At which share of Si replaced by Ge does the lattice parameter c of Si3SnO8 (P2/m) come to 8.8599 Å, within 0.0200 Å? We answer this with PBE calculations in the unnamed code. Only the following settings can be computed: 0, 33.3, 66.7 and 100 %.

We start at 100 %. The result is 9.1601 Å. An extreme setting was tried first. The value there is too high. Only one direction is left open. Setting 33.3 % is run next. It yields 8.9831 Å. The value moved toward the target but fell short of it. We go further, to 0 %. The result is 8.8530 Å. That lies within the tolerance. The search took three runs.

All runs from the steps above are collected below in the order in which they were made.

| share replaced (%) | c (Å) |
|---|---|
| 100 | 9.1601 |
| 33.3 | 8.9831 |
| 0 | 8.8530 |